Target: a volume per atom of 8.259 Å³ for H4C9N2O (C2/m), within 0.060 Å³. Setting varied: pressure. Method: r2SCAN+D3(BJ) in the unnamed plane-wave code. Keep in mind that the calculations are available at 0, 1, 2 and 4 GPa and at no other settings.

The first run, at 0 GPa, gives 9.569 Å³. At this point the result is too high. It is known that pressure lowers the volume per atom. Following that, the next run uses 1 GPa, and the value there is 9.082 Å³. A linear estimate from the last two runs puts the target near 2.7 GPa. We run at 2 GPa, the closest available setting, and get 8.751 Å³. Fitting a straight line to the last two runs gives about 3.5 GPa. The nearest available setting, 4 GPa, yields 8.288 Å³. That meets the target within the tolerance, which ends the search after four runs.